Finding a target formation energy in crystals that contain sodium

The task is to find, among 11 crystals that contain sodium, a crystal with a formation energy of −3.133 eV/atom, give or take 0.100 eV/atom. We compute the candidates one by one with SevenNet-l3i5 in SevenNet. We already have the volume per atom of every candidate from earlier calculations. The table shows them.

\begin{tabular}{lrr}
\hline
candidate & structure & volume per atom (Å³) \\
\hline
Na3NbS4 & P-43m & 41.27 \\
K2NaLiTa4O12 & Amm2 & 12.93 \\
Na3CaYSe4 & P-43m & 31.47 \\
Na2Mg2CS & P4mm & 18.06 \\
Na2OsS4 & P-62m & 20.58 \\
NaAgSe & P4/nmm & 24.23 \\
NaScTi2O6 & P4/mmm & 11.38 \\
NaLaHf2O6 & I-42m & 13.50 \\
NaLaTiSnO6 & P4mm & 12.80 \\
NaLaZr2O6 & Pmm2 & 14.61 \\
NaBi & P4/mmm & 29.07 \\
\hline
\end{tabular}

Earlier results for crystals that contain sodium show that a larger volume per atom mostly goes with a higher formation energy. This guides the choice.

1. First candidate: Na3CaYSe4, with −1.280 eV/atom.
2. Too high. Next is NaLaZr2O6, whose volume per atom is smaller, at 14.61 Å³. The result is −3.104 eV/atom.

The result meets the target of −3.133 eV/atom, so this is our crystal.